# Matching a wanted surface energy within films that contain zinc

Which of these 13 films that contain zinc has a surface energy of 1.07 J/m², within 0.03 J/m²? We calculate the surface energy one candidate at a time with PBE in the unnamed plane-wave code. Earlier calculations provide the mean nearest-neighbour distance for every candidate, listed in the following table.

| candidate | crystal structure | film | mean nearest-neighbour distance (Å) |
|---|---|---|---|
| Zn3Cd3TeSe3S2(10-10) | P31m | 18.9 Å | 2.4627 |
| MgZnSe2(110) | P4/mmm | 13.6 Å | 2.6408 |
| ZnHg2TeS2(100) | Imm2 | 6.4 Å | 2.4549 |
| Mg2ZnSi3N6(010) | Cm | 9.2 Å | 1.7751 |
| ZnPb(110) | CsCl type | 7.8 Å | 3.1277 |
| ZnS(11-20) | wurtzite | 3.8 Å | 2.2638 |
| ZnNiSn8(100) | C222 | 6.5 Å | 2.7333 |
| ZnSnN2(100) | Pca2_1 | 8.9 Å | 1.9997 |
| MgZn2O3(010) | Imm2 | 19.6 Å | 1.9668 |
| MgZnSeS(11-20) | P3m1 | 8.1 Å | 2.3832 |
| ZnCd3O4(010) | C2/m | 8.2 Å | 2.1513 |
| LiZnP(110) | half-Heusler | 14.2 Å | 2.4524 |
| Mg2ZnO3(001) | Immm | 4.5 Å | 2.0955 |

The choice follows a trend seen for films that contain zinc. Earlier results show that a larger mean nearest-neighbour distance mostly comes with a lower surface energy. Starting with ZnPb(110), we get 0.31 J/m². The result falls short, so we pick MgZnSe2(110), whose mean nearest-neighbour distance is smaller at 2.6408 Å. We get 0.23 J/m². MgZnSe2(110) broke the pattern and moved away from the target. Mean nearest-neighbour distance is only a guide, and we continue the search. Since that is too low, we choose Mg2ZnO3(001), with a smaller mean nearest-neighbour distance of 2.0955 Å, and obtain 2.16 J/m². The linear estimate from the last two results is a mean nearest-neighbour distance of about 2.4035 Å. Of those left, MgZnSeS(11-20) is nearest at 2.3832 Å: 0.30 J/m². A linear estimate through the last two points suggests a mean nearest-neighbour distance near 2.2641 Å. ZnS(11-20), with 2.2638 Å, is the nearest candidate left, and it gives 0.29 J/m². Against the rule of thumb, ZnS(11-20) landed further from the target. The mean nearest-neighbour distance clearly is not the whole story, so we keep going. Since that is too low, we choose ZnCd3O4(010), with a smaller mean nearest-neighbour distance of 2.1513 Å, and obtain 1.09 J/m². That matches the target 1.07 J/m² within the tolerance, so this is the crystal we wanted.